Which of 14 crystals of space group P3m1 has a Fermi velocity of 3.9 ×10⁵ m/s, within 0.3 ×10⁵ m/s? To find out, the Fermi velocity was calculated for one candidate after another with PBE in VASP.

The table below lists the mean nearest-neighbour distance of each candidate, taken from earlier calculations.

```json
[
  {"candidate": "SiSn2C", "mean nearest-neighbour distance (Å)": 2.332},
  {"candidate": "Al2NiRh", "mean nearest-neighbour distance (Å)": 2.463},
  {"candidate": "Ag2AuSn", "mean nearest-neighbour distance (Å)": 2.937},
  {"candidate": "NiPt2Rh", "mean nearest-neighbour distance (Å)": 2.625},
  {"candidate": "GaAuS2", "mean nearest-neighbour distance (Å)": 2.302},
  {"candidate": "BeNiO2", "mean nearest-neighbour distance (Å)": 1.724},
  {"candidate": "FeCoPd", "mean nearest-neighbour distance (Å)": 2.498},
  {"candidate": "MnNiTeSe", "mean nearest-neighbour distance (Å)": 2.624},
  {"candidate": "InAgAuPd", "mean nearest-neighbour distance (Å)": 2.815},
  {"candidate": "MoSnPbC", "mean nearest-neighbour distance (Å)": 2.268},
  {"candidate": "NiRhRu2", "mean nearest-neighbour distance (Å)": 2.588},
  {"candidate": "MgGeP2", "mean nearest-neighbour distance (Å)": 2.362},
  {"candidate": "CoRhBiAs", "mean nearest-neighbour distance (Å)": 2.534},
  {"candidate": "TiNbC", "mean nearest-neighbour distance (Å)": 2.153}
]
```

For crystals of space group P3m1, earlier results suggest that a larger mean nearest-neighbour distance usually goes with a higher Fermi velocity. This trend helped to decide which candidate to try next.

The first candidate is BeNiO2, and its Fermi velocity comes out as 1.2 ×10⁵ m/s. The value is below the target, so the next candidate has a larger mean nearest-neighbour distance. This is TiNbC (2.153 Å), which gives 2.5 ×10⁵ m/s. The last two results give a linear estimate of about 2.615 Å for the mean nearest-neighbour distance. Among those left, MnNiTeSe comes nearest at 2.624 Å, and its result is 3.9 ×10⁵ m/s. With 3.9 ×10⁵ m/s, MnNiTeSe is close enough to 3.9 ×10⁵ m/s, and the search finished after three runs.